# Mean nearest-neighbour distance as the selection criterion among crystals of space group R3

The aim was to find which of 8 crystals of space group R3 had a mean nearest-neighbour distance of 2.0067 Å, within 0.0200 Å. The mean nearest-neighbour distance was calculated for one candidate at a time with PBEsol in VASP 6.6.1.

Known values of the mean atomic mass for the candidates were as follows.

| candidate | mean atomic mass (u) |
|---|---|
| Li16TaNbP8O | 24 |
| Lu4ScAl2GaO12 | 53 |
| Li2TaAsO6 | 37 |
| TaCr3Si4 | 56 |
| AlCuSn2O6 | 42 |
| ZrMn2GeO6 | 37 |
| ScAl3O6 | 22 |
| Sc2AlInSe6 | 71 |

The choice of candidates followed a trend seen in earlier results for crystals of space group R3: where the mean atomic mass was higher, the mean nearest-neighbour distance was mostly larger as well. The first calculation, for AlCuSn2O6, returned 1.9748 Å. Too low. A higher mean atomic mass was sought, and Lu4ScAl2GaO12, at 53 u, gave 1.9953 Å. The match was found here, after two runs.